Search for a target band gap among crystals of 5 elements

Which of 10 crystals of 5 elements has a band gap of 0.346 eV, within 0.070 eV? To answer this, the band gap is calculated for one candidate at a time with r2SCAN+D3(BJ) in GPAW 26.7.0. The calculations start from structures previously relaxed with r2SCAN. Listed below is the mean atomic mass of each candidate, known before the search.

| candidate | mean atomic mass (u) |
|---|---|
| KCdHCO3 (P-6m2) | 30.36 |
| In2CdSnAs2P2 (Fmm2) | 84.07 |
| AlGaIn3As3P2 (Cm) | 72.79 |
| In2CdSnAsP3 (Cm) | 78.58 |
| CdAgHCO3 (P-6m2) | 40.19 |
| Li2MgSnSe2S2 (Pc) | 47.37 |
| In2CdSnAs3P (Cm) | 89.56 |
| AlIn3SbAs2P (Amm2) | 84.25 |
| RbCdHCO3 (P-6m2) | 36.98 |
| CsCdHCO3 (P-6m2) | 43.76 |

Among crystals of 5 elements, a higher mean atomic mass has mostly gone with a smaller band gap in earlier results. The choice of candidate follows this. Calculation begins with In2CdSnAs3P, which gives 0.208 eV. Since the result falls short of the target, the next candidate is AlIn3SbAs2P, with a lower mean atomic mass of 84.25 u. Its result is 0.373 eV. This crystal is therefore the one sought, and the search ends.